This search uses PBEsol in VASP to calculate the density of 12 crystals that contain nitrogen, one at a time, until one comes to 14.808 g/cm³ within 0.400 g/cm³.

The table below gives the known mean atomic mass of each candidate.

\begin{tabular}{lrr}
\hline
candidate & structure & mean atomic mass (u) \\
\hline
KCSN & Pbcm & 24 \\
Hf4CrN5 & I4/m & 84 \\
Zr4Ti3N7 & C2/m & 43 \\
TiMo2CN2 & P-6m2 & 47 \\
AlGaIn2N4 & Cmmm & 48 \\
YSc5N6 & P2/m & 33 \\
Sc4Al3N7 & Immm & 26 \\
HfWN2 & Cm & 98 \\
Ta3NbCN3 & Cm & 86 \\
Ta3CN2 & P-6m2 & 97 \\
Nb3B3N8 & P-6 & 30 \\
GeN2 & Pa-3 & 34 \\
\hline
\end{tabular}

Among crystals that contain nitrogen, a higher mean atomic mass has mostly gone with a higher density in earlier results. That is used here to pick candidates.

1. The first candidate is Sc4Al3N7, with a density of 4.253 g/cm³.
2. Too low, so the next pick has a higher mean atomic mass. That is Ta3CN2, at 97 u, and it comes out at 14.777 g/cm³.

This is the crystal we were looking for, found after two runs.